### Matching a desired electron affinity across films with (110) faces that contain chlorine

To find a crystal among 11 films with (110) faces that contain chlorine with an electron affinity of 1.9 eV (within 0.1 eV), candidates were calculated one after another at the PBEsol level using GPAW. The following table collects the mean nearest-neighbour distances of the candidates, which are known from earlier calculations.

```json
[
  {"candidate": "CuCl(110)", "crystal structure": "zinc blende", "film": "5.6 Å", "mean nearest-neighbour distance (Å)": 2.2538},
  {"candidate": "CsLi2Cl3(110)", "crystal structure": "Cmcm", "film": "21.9 Å", "mean nearest-neighbour distance (Å)": 2.5116},
  {"candidate": "NaCl(110)", "crystal structure": "rock salt", "film": "7.9 Å", "mean nearest-neighbour distance (Å)": 2.7051},
  {"candidate": "NaLiCl2(110)", "crystal structure": "P4/mmm", "film": "8.1 Å", "mean nearest-neighbour distance (Å)": 2.5848},
  {"candidate": "CsCl(110)", "crystal structure": "rock salt", "film": "12.2 Å", "mean nearest-neighbour distance (Å)": 3.3674},
  {"candidate": "LiAgCl2(110)", "crystal structure": "P4/mmm", "film": "10.7 Å", "mean nearest-neighbour distance (Å)": 2.5830},
  {"candidate": "KCl(110)", "crystal structure": "rock salt", "film": "11.0 Å", "mean nearest-neighbour distance (Å)": 3.0521},
  {"candidate": "Li3ICl2(110)", "crystal structure": "I4/mmm", "film": "13.7 Å", "mean nearest-neighbour distance (Å)": 2.5221},
  {"candidate": "Cs5Br2Cl3(110)", "crystal structure": "–", "film": "14 Å, Br at the surface", "mean nearest-neighbour distance (Å)": 3.5234},
  {"candidate": "CsKCl2(110)", "crystal structure": "–", "film": "9 Å, Cs at the surface", "mean nearest-neighbour distance (Å)": 3.0971},
  {"candidate": "Cs2HfCl6(110)", "crystal structure": "Fm-3m", "film": "10.9 Å", "mean nearest-neighbour distance (Å)": 2.6854}
]
```

For films with (110) faces that contain chlorine, earlier results indicate that the electron affinity is mostly smaller where the mean nearest-neighbour distance is larger. We use this to guide the choice.

The first candidate is Cs2HfCl6(110), with a calculated electron affinity of 3.2 eV.

Being too high, this led us to a candidate with a larger mean nearest-neighbour distance, namely KCl(110) (3.0521 Å), for which the calculation gives 1.4 eV.

The value lies below the target, and the next candidate, NaCl(110), has a smaller mean nearest-neighbour distance of 2.7051 Å. It yields 1.9 eV.

With this result, the search has found the crystal it was looking for, after three runs.